# KMgH3 (cubic perovskite): the biaxial strain in the (001) plane needed for a target minimum direct gap

Calculations with PBE in ABINIT 10.8.3 determine at which biaxial strain in the (001) plane the minimum direct gap of KMgH3 (cubic perovskite) reaches 4.422 eV, to within 0.008 eV. Calculations are available only at -0.75, 0, +0.75 and +1.5 %.

The search starts at +1.5 %, which gives 4.361 eV.

An extreme setting was tried first and returned a value below the target. The search continues on the one side left, with +0.75 %, which gives 4.426 eV.

That result meets the target of 4.422 eV within the tolerance. The search stops after two runs.